Finding the share of Ca replaced by Mg that gives Ca3N2 (R-3c) a prescribed lattice parameter a

For Ca3N2 (R-3c), the lattice parameter a depends on the share of Ca replaced by Mg. The aim is to find the setting that gives 5.538 Å within a tolerance of 0.040 Å, and r2SCAN calculations in the unnamed plane-wave code are used for this. The settings at which a calculation may be performed are restricted to 0, 50, 83.3 and 100 %.

At 50 %, the calculation yields 5.815 Å.
The value exceeds the target, but one run does not show which way to go. A further run at 0 % is made, and 6.161 Å is obtained.
The linear estimate from the last two runs is about 90 %. Since 83.3 % is the nearest available setting, it is chosen, and it gives 5.543 Å.
The value of 5.543 Å at 83.3 % is close enough to 5.538 Å, so no further runs are required.